# Screening films that contain antimony for a target ionisation energy

The candidates are 9 films that contain antimony. The goal is an ionisation energy of 4.83 eV, within 0.02 eV. Each candidate is calculated separately with PBE in VASP. Each candidate has a mean nearest-neighbour distance from earlier calculations. These values are collected in the following table.

```
candidate            crystal structure   film  mean nearest-neighbour distance (Å)
AlBSbAs(11-20)                     R3m  3.9 Å                                 2.19
Ga5SbAs4(11-20)                    R3m  6.2 Å                                 2.50
InSb3Te4Se2(010)                    Cm  6.3 Å                                 2.73
Ga2In3Sb2As3(11-20)                R3m  6.6 Å                                 2.62
Al4GaSb5(11-20)                    R3m  6.6 Å                                 2.69
AgSbTe2(11-20)                    R-3m  4.4 Å                                 2.74
AlGa2SbP2(11-20)                  P3m1  6.1 Å                                 2.42
Ga3B2SbAs4(11-20)                  R3m  7.7 Å                                 2.28
AlGaInSb3(11-20)                  P3m1  9.0 Å                                 2.71
```

In earlier results for films that contain antimony, the mean nearest-neighbour distance and the ionisation energy mostly move in opposite directions. Candidates with a larger mean nearest-neighbour distance are therefore expected to have a lower ionisation energy. This guides the choice.

Ga5SbAs4(11-20) is calculated first. It gives 4.92 eV.

Since the value is too high, the next crystal needs a larger mean nearest-neighbour distance. Al4GaSb5(11-20) has a mean nearest-neighbour distance of 2.69 Å. Its calculated value is 4.84 eV.

This crystal is the one that was looked for. The search ends here.